Problem: find one of 10 films that contain magnesium with an ionisation energy of 3.76 eV, allowing 0.07 eV. Calculations use revTPSS in VASP 6.6.1, one candidate at a time. The crystal structures were relaxed beforehand with PBEsol.

Earlier calculations give the following values of band gap for the candidates.

| candidate | crystal structure | film | band gap (eV) |
|---|---|---|---|
| MgHgTeSe(11-20) | P3m1 | 6.7 Å | 1.73 |
| MgSiO3(100) | – | 10 Å, Si at the surface | 3.40 |
| MgO(001) | – | 8 Å, Mg at the surface | 3.80 |
| MgZnO2(001) | – | 8 Å, Zn at the surface | 1.46 |
| KMgAs(11-20) | P6_3mc | 6.7 Å | 0.95 |
| MgTa2O6(100) | P4_2/mnm | 9.5 Å | 3.45 |
| MgSnO3(0001) | R-3 | 18.8 Å | 3.00 |
| Mg2BrCl3(11-20) | P-6m2 | 10.8 Å | 3.44 |
| Mg2SiSnO6(100) | – | 10 Å, Sn at the surface | 2.51 |
| Mg2SnO4(010) | Pbam | 14.7 Å | 3.17 |

For films that contain magnesium, earlier results indicate that the ionisation energy is mostly higher where the band gap is larger. The choice of candidates follows this trend.

1. The first run concerns MgHgTeSe(11-20) and gives 5.71 eV.
2. This result is too high. A crystal with a smaller band gap is tried next. That is KMgAs(11-20), with a band gap of 0.95 eV. It gives 3.79 eV.

This crystal is the one sought, and the search ends.